To find which of 14 crystals of space group Cm comes within 0.08 eV/atom of a formation energy of -3.15 eV/atom, I ran MACE-MPA-0 in MACE for one candidate at a time.

Below is the volume per atom of each candidate, taken from earlier calculations.

<table>
<tr><th>candidate</th><th>volume per atom (Å³)</th></tr>
<tr><td>Si3Ge13</td><td>22.877</td></tr>
<tr><td>ScBAs2</td><td>17.456</td></tr>
<tr><td>TaW3Si5</td><td>14.484</td></tr>
<tr><td>TiAlIn2SbAs3</td><td>28.226</td></tr>
<tr><td>Si5GePb2</td><td>25.275</td></tr>
<tr><td>Al12BiSb4AsP6</td><td>24.381</td></tr>
<tr><td>YSc2In2N5</td><td>12.767</td></tr>
<tr><td>Co2NiRuSi8</td><td>13.608</td></tr>
<tr><td>Ga3BAs3N</td><td>18.539</td></tr>
<tr><td>Ni4SiGe3</td><td>13.297</td></tr>
<tr><td>Zn4GeSn3O12</td><td>17.233</td></tr>
<tr><td>Mg2Zn2CdO5</td><td>13.105</td></tr>
<tr><td>Ir4SiGe3</td><td>16.036</td></tr>
<tr><td>Sc3GaO6</td><td>11.895</td></tr>
</table>

Earlier results for crystals of space group Cm point to a rule that holds for most of them: a larger volume per atom goes with a higher formation energy. The candidates were picked on that basis.

I started with Si3Ge13. Its formation energy comes out as 0.01 eV/atom. That is too high, so the next candidate has a smaller volume per atom: YSc2In2N5, at 12.767 Å³. It gives -1.00 eV/atom. Too high. I moved to a smaller volume per atom with Sc3GaO6 (11.895 Å³), which gives -3.19 eV/atom. That meets the target of -3.15 eV/atom, and the search stops after three runs.